This section searches 11 crystals of space group Cm that contain phosphorus for a transverse speed of sound of 3.24 km/s, with a tolerance of 0.10 km/s. The transverse speed of sound of each candidate is computed in turn with UPET at the PET-OMat-S level. The mean atomic mass of each candidate is already known and is listed below.

| candidate | mean atomic mass (u) |
|---|---|
| Ga3In3As4P2 | 76 |
| InB5P6 | 30 |
| In4AsP3 | 78 |
| Al4AsP3 | 34 |
| AlGa3In2P6 | 54 |
| Ga4Bi2AsP | 100 |
| Ga4AsP3 | 56 |
| Y2AlGaP4 | 50 |
| GaB4P5 | 27 |
| Al5InP6 | 36 |
| AlIn4SbAs5P | 84 |

The choice was guided by earlier results for crystals of space group Cm that contain phosphorus, in which a higher mean atomic mass mostly comes with a lower transverse speed of sound. For the first candidate, AlIn4SbAs5P, the result is 1.76 km/s. The value is below the target, and Ga4AsP3, with a lower mean atomic mass of 56 u, is tried next. It gives 3.27 km/s. This crystal is therefore the one that was looked for.